Screening crystals of space group P-3m1 that contain germanium for a target maximum zone-centre phonon frequency without LO shift

Which of 12 crystals of space group P-3m1 that contain germanium has a maximum zone-centre phonon frequency without LO shift of 491.85 cm⁻¹, within 20.00 cm⁻¹? We calculate the maximum zone-centre phonon frequency without LO shift one candidate at a time with PBEsol in GPAW. For each candidate, the mean atomic mass is already available, as shown in the following table.

| candidate | mean atomic mass (u) |
|---|---|
| GePb2Se3 | 120.66 |
| Ni2Ge3 | 67.06 |
| SiGe5 | 65.21 |
| Si2Ge | 42.93 |
| Ge3Sn | 84.15 |
| Ge3C | 57.48 |
| Sc3Ge2Cl | 52.60 |
| Mg2GeO4 | 26.46 |
| LaAl2Ge2 | 67.63 |
| Ge3Se2S | 67.98 |
| Ge3SeS2 | 60.16 |
| SiGe | 50.36 |

Earlier results for crystals of space group P-3m1 that contain germanium show that those with a higher mean atomic mass mostly have a lower maximum zone-centre phonon frequency without LO shift, and this guided the choice of candidates.

We begin with SiGe5, which gives 385.97 cm⁻¹. This is too low, so a crystal with a lower mean atomic mass comes next: Sc3Ge2Cl, whose mean atomic mass is 52.60 u. It gives 271.13 cm⁻¹. With Sc3Ge2Cl, the result moves away from the target despite the rule of thumb, so the mean atomic mass is not the only factor. The search goes on. With the result too low, the search moves to Mg2GeO4, whose mean atomic mass of 26.46 u is lower, and obtains 800.81 cm⁻¹. The straight line through the last two points reaches the target at a mean atomic mass near 41.71 u, and Si2Ge, whose mean atomic mass of 42.93 u is closest among those left, yields 488.86 cm⁻¹. Its value matches the target of 491.85 cm⁻¹ within the tolerance, so this crystal is the one the search was looking for.